The aim was to find the pressure that brings the lattice parameter a of CoNiRuSi6 (I4mm) to 3.756 Å, within 0.003 Å. The calculations used PET-OMat-S in UPET. Runs can be performed at 0, 1.5, 3, 4.5 and 6 GPa, and at no other setting.

We started at 0 GPa and obtained 3.811 Å. So far the result is too high. It is known that pressure usually shortens the lattice parameters. The search therefore moves to 3 GPa. There the value is 3.781 Å. From the last two runs, a linear estimate puts the target at about 5.5 GPa. The run at the nearest setting, 6 GPa, yielded 3.757 Å. This meets the tolerance. In total, the search required three runs.